The question is at which pressure the band gap of Sr2ZrTiO6 (I4/m) reaches 2.757 eV, within 0.008 eV. I answered it with PW91 calculations in VASP. Before these calculations, the structures had been relaxed with a different method, PBE. You can't pick an arbitrary value here. Runs are possible only at 0, 2, 4, 6 and 8 GPa.

At 0 GPa the result is 2.587 eV.

Too low on the first try, and that try was already at one end of the range. So the remaining candidates all lie on one side, and the next run uses 4 GPa, giving 2.676 eV.

A linear estimate from the last two runs says about 7.6 GPa. So the next run is at 8 GPa, the nearest available, giving 2.757 eV.

That is within the tolerance, so the search stops here.

All of the runs discussed so far, in the sequence they were performed:

| pressure (GPa) | band gap (eV) |
|---|---|
| 0 | 2.587 |
| 4 | 2.676 |
| 8 | 2.757 |